At what pressure does the linear thermal expansion coefficient at 300 K of PtSn (NiAs type) reach 8.60 ×10⁻⁶/K within 0.10 ×10⁻⁶/K? Runs with PBEsol in VASP 6.6.1 settle this. Calculations are available only at 0, 2, 4 and 6 GPa, so the answer must be chosen from these settings.

At 0 GPa, the starting point, the result is 9.40 ×10⁻⁶/K.

A value above the target at the extreme first setting leaves only the settings on one side. Of these, 2 GPa comes next and yields 8.58 ×10⁻⁶/K.

With this result inside the tolerance, the search stops.